The task is to find the pressure at which Na4IrO4 (I4/m) has a maximum zone-centre phonon frequency without LO shift of 708.5 cm⁻¹, to within 4.0 cm⁻¹. The answer is sought through PBEsol calculations in VASP 6.6.1. Only the settings 0, 5, 10 and 15 GPa may be used for the runs.

The search begins at 15 GPa, which gives 776.1 cm⁻¹. At the extreme setting used first, the value was too high. This leaves only the settings on one side to be tried. The run at 10 GPa gives 755.6 cm⁻¹. The straight line through the two most recent results meets the target at about -1.5 GPa. The nearest possible setting is 0 GPa, and it gives 705.8 cm⁻¹. With 705.8 cm⁻¹ at 0 GPa, the result is within tolerance, and the search ends after three runs.